The question to be answered is which of 9 crystals that contain copper has a formation energy of -0.660 eV/atom, within 0.050 eV/atom. The formation energy is calculated for one candidate at a time with MACE-MPA-0 in MACE. For each candidate, the mean nearest-neighbour distance has been calculated previously. These values are collected in the table.

\begin{tabular}{lrr}
\hline
candidate & structure & mean nearest-neighbour distance (Å) \\
\hline
ScCr2CuS4 & P4/mmm & 2.36 \\
Co2Cu & I4/mmm & 2.46 \\
GaCuO2 & P6\_3/mmc & 1.91 \\
Ti2Al6Co2NiCu & Pmm2 & 2.57 \\
Cd3CuO4 & C2/m & 2.19 \\
CoCu2Pt & P4mm & 2.57 \\
Cu3Au3Sn2 & P-6m2 & 2.78 \\
NaCuCl2 & P3m1 & 2.45 \\
TlCuTe2 & P-4m2 & 2.69 \\
\hline
\end{tabular}

For crystals that contain copper, earlier results indicate that the formation energy is mostly higher where the mean nearest-neighbour distance is larger. This trend is used in choosing the next candidate.

1. A first calculation is made for GaCuO2, giving -1.465 eV/atom.
2. This is too low, so a crystal with a larger mean nearest-neighbour distance is taken next: ScCr2CuS4, whose mean nearest-neighbour distance is 2.36 Å. It gives -0.530 eV/atom.
3. A value above the target calls for a crystal with a smaller mean nearest-neighbour distance. The choice falls on Cd3CuO4 (2.19 Å), which yields -0.940 eV/atom.

On the basis of the results obtained and the rule used to guide the search, the required crystal is expected to have a mean nearest-neighbour distance between 2.19 Å and 2.36 Å. None of the candidates not yet calculated falls within this interval. The closest value found is that of ScCr2CuS4, -0.530 eV/atom, and the search is therefore ended after three runs.